We search 12 crystals that contain iron for a Fermi velocity of 3.123 ×10⁵ m/s, allowing 0.050 ×10⁵ m/s. The candidates are calculated one after another with LDA, using SIESTA. The crystal structures were relaxed beforehand with PBE.

Each candidate's mean atomic mass is already available, as the table shows.

| candidate | structure | mean atomic mass (u) |
|---|---|---|
| Fe2PdPt | P4mm | 103.3 |
| Fe2CoNi | P4/mmm | 57.3 |
| FeNiPt | P3m1 | 103.2 |
| Fe2PdIr | P4/mmm | 102.6 |
| FeCo2Ge | Heusler | 61.6 |
| FeCoNi2 | Cmmm | 58.0 |
| FeCoPt2 | Cmmm | 126.2 |
| FeNi | R-3m | 57.3 |
| FePt3 | C2/m | 160.3 |
| MnFeNi2 | I-4m2 | 57.0 |
| FeCoPd2 | Cmmm | 81.9 |
| FeNi3 | C2/m | 58.0 |

For crystals that contain iron, earlier results show that mean atomic mass and Fermi velocity mostly rise together: a higher mean atomic mass usually means a higher Fermi velocity. The choice follows from this.

We begin with FeCoNi2. Its Fermi velocity comes out as 2.894 ×10⁵ m/s.

To bring the value up, we pick a crystal whose mean atomic mass is higher: FeCo2Ge, at 61.6 u. The result is 2.295 ×10⁵ m/s.

This runs against the rule of thumb: FeCo2Ge takes us further from the target. Other factors besides the mean atomic mass play a part, so the search goes on. Since the value is too low, we choose FeCoPt2, whose mean atomic mass is higher, at 126.2 u. Its result is 3.157 ×10⁵ m/s.

Its value matches the target of 3.123 ×10⁵ m/s within the tolerance, and the search stops after three runs.